The maximum zone-centre phonon frequency without LO shift of crystals that contain gallium and a search for a target value

There are 10 crystals that contain gallium to choose from, and the one wanted has a maximum zone-centre phonon frequency without LO shift of 263.60 cm⁻¹, to within 20.00 cm⁻¹. Its maximum zone-centre phonon frequency without LO shift is found by calculations with LDA in SIESTA, done for one candidate after another. From previous calculations, the volume per atom is known for all of the candidates. These values are collected in the table.

| candidate | structure | volume per atom (Å³) |
|---|---|---|
| GaBPN | P3m1 | 11.563 |
| Mn2GaNiN | P4/mmm | 10.254 |
| GaInAs2 | P-4m2 | 25.153 |
| GaSb | wurtzite | 28.106 |
| ScGa3C3 | P-6m2 | 13.493 |
| Ga2TeSe | P-6m2 | 26.596 |
| GaIn2Sb2As | Imm2 | 29.965 |
| AlGaSe3 | R32 | 20.567 |
| AlGaAu | half-Heusler | 17.973 |
| Sc2ZnGa | Heusler | 17.200 |

For crystals that contain gallium, previous calculations suggest that a larger volume per atom usually goes together with a smaller value of the maximum zone-centre phonon frequency without LO shift. The search made use of this trend.

AlGaAu is calculated first, with a result of 240.60 cm⁻¹. The result lies below the target, so ScGa3C3 is tried next, as its volume per atom is smaller (13.493 Å³). It gives 625.51 cm⁻¹. A straight line through the two latest results points to a volume per atom near 17.705 Å³. The remaining candidate closest to this is Sc2ZnGa (17.200 Å³). The calculation yields 250.93 cm⁻¹. This matches the target of 263.60 cm⁻¹ within the tolerance, so the search among the crystals ends here.